The minimum direct gap of WMoTe2Se2 (P-6m2) depends on the biaxial strain in the (0001) plane. Target: 1.003 eV, tolerance 0.020 eV. Each run is an HSE06 calculation in the unnamed code. Structures were not relaxed in these runs. They had been relaxed earlier with PBE+D3(BJ). Runs are possible at -2.25, -1.5, -0.75 and 0 % only.

First run, at 0 %: 0.889 eV. Run one was made at an extreme setting and came out too low. That leaves settings on one side only. −1.5 % is next, with a result of 1.099 eV. By a straight line through the last two results, the target lies at about −0.81 %. Closest setting: −0.75 %. It gives 0.992 eV. This is within the tolerance. The search ends after three runs.